# Adjusting the biaxial strain in the (001) plane to give AlAsO4 (I-4) a chosen density

The aim is a density of 2.83 g/cm³ for AlAsO4 (I-4), within 0.01 g/cm³, by changing the biaxial strain in the (001) plane. Each setting was calculated with PBEsol, using VASP. Since the calculations can only be done at -1.6, -0.8, 0, +0.8 and +1.6 %, the question really comes down to which of these settings gets closest.

At 0 %, the starting point, the result is 2.78 g/cm³. The current result is too low, and stretching a crystal usually lowers its density. Putting those two together, the next setting to try was -0.8 %. It gave 2.80 g/cm³. If the value changed linearly, the target would be reached near -2.00 %. So the next run is at -1.6 %, the nearest setting available, giving 2.83 g/cm³. At -1.6 % the result is 2.83 g/cm³, which is within range of 2.83 g/cm³. So the search ends here, after three runs.

So you can follow the steps, I have put all the runs in a table in the order they were made.

```
strain (%)  density (g/cm³)
0                      2.78
-0.8                   2.80
-1.6                   2.83
```